Matching a wanted minimum direct gap among crystals that contain indium

Among 14 crystals that contain indium, we look for one with a minimum direct gap of 2.12 eV, within 0.08 eV. The minimum direct gap is calculated with TASK in VASP for one candidate after another. Before these calculations, the structures were relaxed with a different method, r2SCAN. The table below lists the mean atomic mass of each candidate, which is already known.

\begin{tabular}{lrr}
\hline
candidate & structure & mean atomic mass (u) \\
\hline
Al2InSbP2 & Cm & 59 \\
GaIn2As2P & I-4m2 & 80 \\
GaIn5BiP5 & Pmm2 & 84 \\
AlIn2AsP2 & Cm & 66 \\
In2BP3 & I-4m2 & 56 \\
GaInAg2O4 & P-3m1 & 58 \\
Y2Sc2InN5 & C2/m & 45 \\
LiInTe2 & P3m1 & 94 \\
InSb & wurtzite & 118 \\
InGaZnO4 & R3m & 45 \\
Ga3InAs2P2 & P3m1 & 67 \\
ScIn5N6 & P-4m2 & 59 \\
Ga2InSb3 & Imm2 & 103 \\
InN & wurtzite & 64 \\
\hline
\end{tabular}

A useful guide comes from earlier results for crystals that contain indium. Those with a higher mean atomic mass mostly have a smaller minimum direct gap, so we pick candidates with this in mind. Starting with InN, we obtain 0.55 eV. We fall short of the target, so the next candidate is Y2Sc2InN5, with a lower mean atomic mass of 45 u. Its result is 2.08 eV. This is the crystal we were looking for, and the search ends here after two runs.